The target is a defect formation energy of 8.89 eV, within 0.40 eV, and the candidates are 12 yttrium vacancies. Calculations with PBEsol in VASP 6.6.1 are run for one of them at a time.

The table below gives the outward shift of the neighbours of the candidates, as found in earlier calculations.

```
candidate  crystal structure                                                                             defect  mean outward shift of neighbours (Å)
Y2TeO6                   R-3                                                        Y vacancy, cell of 35 atoms                                 0.269
YTaW4                  F-43m                                                        Y vacancy, cell of 23 atoms                                −0.036
YScAlN3                 P3m1                                                        Y vacancy, cell of 23 atoms                                 0.108
Y2Se2S                 P-6m2  Y vacancy (6-fold site), −1% biaxial strain in the (0001) plane, cell of 34 atoms                                 0.536
Y3Au2                 P4/mbm                                         Y vacancy (14-fold site), cell of 29 atoms                                −0.043
Y2PCl3                P4/mmm                                                        Y vacancy, cell of 23 atoms                                 0.062
Y2Al3N5                 R-3m                                                        Y vacancy, cell of 39 atoms                                 0.083
Y2Sc2InN5               C2/m                                                        Y vacancy, cell of 29 atoms                                 0.152
YSc2InN4                P2/m                                                        Y vacancy, cell of 31 atoms                                 0.109
Y2CoRu3                 R-3m                                                        Y vacancy, cell of 23 atoms                                −0.046
YAlO3                   Imma                                                        Y vacancy, cell of 39 atoms                                 0.161
YAs                rock salt                                                        Y vacancy, cell of 31 atoms                                 0.009
```

Among yttrium vacancies, a larger outward shift of the neighbours has mostly gone with a higher defect formation energy in earlier results. We use this to decide which candidate to try.

The search begins with the Y vacancy in Y2TeO6, whose defect formation energy turns out to be 13.78 eV. That is too high, so we turn to a crystal with a smaller outward shift of the neighbours: the Y vacancy in Y2PCl3, whose outward shift of the neighbours is 0.062 Å. It gives 5.42 eV. The straight line through the two most recent results meets the target at an outward shift of the neighbours near 0.148 Å. So the Y vacancy in Y2Sc2InN5 is next, at 0.152 Å, and it gives 8.90 eV. So this is the crystal in question, and no further candidates need to be checked.